The target is a mean nearest-neighbour distance of 1.92 Å, within 0.03 Å, among 13 crystals that contain gallium. Calculations with PBE in GPAW were done for one candidate at a time.

The mean atomic mass was already available for all the candidates and is listed below.

```
candidate    structure  mean atomic mass (u)
GaPd3       Cu3Au type                 97.25
Ga3AlAs4           R3m                 66.98
AlGa3AsP3           Cm                 50.50
AlGaSe3            R-3                 66.72
VGa2            P6/mmm                 63.46
ScAl2GaO6           R3                 26.46
Ta6GaSn          P-6m2                159.27
Ga4AsP3          P-4m2                 55.84
Ga3Sb2As         I-4m2                 87.94
AlGaIn2As4       P-42m                 78.25
Ga3AsP2          I-4m2                 57.67
ScGa3N4          Pm-3m                 38.77
SrGa2Sn2          Imm2                 92.90
```

For crystals that contain gallium, earlier results suggest that a higher mean atomic mass usually goes with a larger mean nearest-neighbour distance. This trend helped to decide which candidate to try next.

For the first candidate, Ga4AsP3, the mean nearest-neighbour distance is 2.42 Å. As this is too high, a crystal with a lower mean atomic mass was needed, and ScAl2GaO6, at 26.46 u, gives 1.92 Å. The result is within the tolerance of the target, which means this is the crystal being looked for. The search took two runs.